### Finding the pressure that gives Rh (hcp) a chosen density

Our goal is a density of 12.284 g/cm³ for Rh (hcp), within 0.010 g/cm³, and the setting we can change is the pressure. We find it by running rSCAN calculations in GPAW 26.7.0. To answer this, we work with a short list of settings: 0, 1.5, 3, 4.5 and 6 GPa. No other settings can be used for the runs.

We begin at 1.5 GPa. This first run gives 12.345 g/cm³.

At this point the result is too high. Here a basic fact helps us: pressure raises the density. Following it, we choose 0 GPa for the next run and obtain 12.278 g/cm³.

That result lies within the tolerance, and we can stop here. The search took two runs.

To hit 12.284 g/cm³ exactly, we would need a setting of about 0.13 GPa, as an interpolation between the runs shows.